The aim is to find the strain along the line at right angles to a shortest lattice vector under uniaxial stress that brings the electron affinity of MoS2 (single layer) to 4.30 eV, to within 0.01 eV. Each run is a calculation with PBE in VASP 6.6.1. Calculations are available only at 0, +0.5, +1 and +1.5 %.

The first run, at 0 %, gives 4.25 eV. The search began at the end of the range of settings, where the result came out too low. This leaves settings on one side only. With +1 % the calculation gives 4.31 eV. The result is within the tolerance, and with that the search is complete after two runs.